The question here is at which strain along [1-100] under uniaxial stress the minimum direct gap of SiC (R3m) comes to 2.718 eV, to within 0.010 eV. Calculations with PBEsol in Quantum ESPRESSO 7.5 are used to find it. The settings open to us are limited to 0, +1.5, +3 and +4.5 %, so only these can be considered.

We start with +4.5 % and obtain 2.695 eV. Since the first run sat at an extreme setting and gave too low a value, only one direction is left to search. The next run used +1.5 %. It gave 2.797 eV.

With the target between the results at +1.5 % and +4.5 %, the next setting is +3 %, which lies between them. There the value is 2.746 eV. At this point the search stops. The results for +3 % and +4.5 %, two adjacent settings, enclose the target of 2.718 eV, but neither is within the tolerance, and no setting lies between them. Of the two, +4.5 % comes closest with 2.695 eV. Interpolating linearly, one would expect the target near +3.8 %.